## Matching a required transverse speed of sound within a set of crystals that contain sulfur

Calculations with MACE-MPA-0 in MACE 0.3.16 were run one candidate at a time to find which of 10 crystals that contain sulfur gives a transverse speed of sound of 2.798 km/s within 0.060 km/s.

The mean nearest-neighbour distance of each candidate was already known from earlier calculations and is listed below.

| candidate | structure | mean nearest-neighbour distance (Å) |
|---|---|---|
| Na5InSe2S2 | P2_1 | 2.6970 |
| TlAgS | Pnma | 2.7321 |
| Na4Mg2Se3S | Fmm2 | 2.7124 |
| CaRhSO2 | P4/mmm | 2.2443 |
| LiY3Se2S3 | P-62m | 2.5160 |
| AuS | rock salt | 2.6359 |
| Zr4Te3SO4 | R3 | 2.3437 |
| Al3InS6 | Cm | 2.3123 |
| NbSn3S8 | R-3m | 2.5464 |
| SrGeS3 | cubic perovskite | 2.6071 |

Among crystals that contain sulfur, earlier data showed mean nearest-neighbour distance and transverse speed of sound mostly moving in opposite directions: a larger mean nearest-neighbour distance usually meant a lower transverse speed of sound. Candidates were picked accordingly.

The initial candidate, TlAgS, yielded a transverse speed of sound of 1.079 km/s. The value was below the target. CaRhSO2 followed, with a smaller mean nearest-neighbour distance of 2.2443 Å, and yielded 2.819 km/s. The result met the target of 2.798 km/s within the tolerance, so this was the crystal being sought.